Calculations with LDA in Elk were used to find, among 9 crystals with the half-Heusler structure that contain silicon, one whose band gap is 0.71 eV, within 0.05 eV. One candidate was calculated at a time. Structural relaxation had been carried out beforehand with PBEsol.

Below, each candidate is given with its mean atomic mass, which was known in advance.

```json
[
  {"candidate": "TiPtSi", "mean atomic mass (u)": 90.3},
  {"candidate": "TaNiSi", "mean atomic mass (u)": 89.2},
  {"candidate": "NbNiSi", "mean atomic mass (u)": 59.9},
  {"candidate": "ZrPtSi", "mean atomic mass (u)": 104.8},
  {"candidate": "VNiSi", "mean atomic mass (u)": 45.9},
  {"candidate": "HfNiSi", "mean atomic mass (u)": 88.4},
  {"candidate": "TiNiSi", "mean atomic mass (u)": 44.9},
  {"candidate": "HfPtSi", "mean atomic mass (u)": 133.9},
  {"candidate": "KAlSi", "mean atomic mass (u)": 31.4}
]
```

The candidates were chosen with the help of earlier results for crystals with the half-Heusler structure that contain silicon, in which a higher mean atomic mass mostly goes together with a larger band gap. The first calculation was done for ZrPtSi and gave a band gap of 1.39 eV. Too high a result was obtained, and the next candidate, NbNiSi, was picked for its lower mean atomic mass of 59.9 u. Its result is 0.00 eV. A linear estimate from the last two results places the target at a mean atomic mass of about 82.8 u. The nearest remaining candidate is HfNiSi, at 88.4 u, which gave 0.74 eV. This agrees with the target of 0.71 eV within the tolerance, and the search was concluded with this crystal. In total, three runs were made.